We look among 11 films with (11-20) faces for one with an ionisation energy of 5.613 eV, to within 0.040 eV. Each candidate is calculated separately with PBE+D3(BJ) in CP2K. Keep in mind that the geometries come from an earlier relaxation with PBEsol. Previous calculations provide the band gap for every candidate:

| candidate | crystal structure | film | band gap (eV) |
|---|---|---|---|
| Hg2SeS(11-20) | P3m1 | 6.4 Å | 1.3 |
| ZnS(11-20) | wurtzite | 5.7 Å | 2.9 |
| GaCuO2(11-20) | P6_3/mmc | 5.9 Å | 0.7 |
| Mg2AsI(11-20) | R3m | 8.8 Å | 1.4 |
| In5Sb2As3(11-20) | R3m | 6.6 Å | 0.3 |
| Mg5Zn3Cu2O10(11-20) | – | 8 Å, Cu at the surface | 1.3 |
| Ga2InAs2P(11-20) | P3m1 | 6.1 Å | 0.4 |
| In2PN(11-20) | P3m1 | 7.6 Å | 0.7 |
| GaAlN2(11-20) | P3m1 | 6.3 Å | 2.3 |
| MgZnO2(11-20) | P3m1 | 4.9 Å | 2.2 |
| In2SbP(11-20) | R3m | 4.4 Å | 1.5 |

We rely on a trend seen earlier for films with (11-20) faces: where the band gap is larger, the ionisation energy is mostly higher as well. This helps decide which candidate comes next. First up is In5Sb2As3(11-20), with a calculated ionisation energy of 4.759 eV. Since the value is too low, the next choice is In2SbP(11-20), whose band gap of 1.5 eV is larger. It yields 5.057 eV. The result falls short, so we pick GaAlN2(11-20), with a larger band gap of 2.3 eV. Its result is 5.893 eV. A straight line through the last two results suggests a band gap near 2.0 eV. MgZnO2(11-20), at 2.2 eV, is the nearest remaining candidate and yields 5.627 eV. This is close enough to the target, and the search among the candidates ends here after four runs.